Which thickness of a film with (010) faces gives Ag2Se (Cmcm) a minimum direct gap of 1.99 eV, to within 0.07 eV? We find out by calculating with PBEsol in GPAW 26.7.0. The runs are limited to 3.9, 7.8, 11.6 and 15.5 Å, and nothing in between.

Our first try is at 11.6 Å, and it comes out at 0.72 eV. We need a higher value but can't tell the direction from one run, so we check 7.8 Å. It gives 1.06 eV. We're heading the right way and need to go further, so we run 3.9 Å and get 1.96 eV. We are within the tolerance now, so we can stop. In total it takes three runs.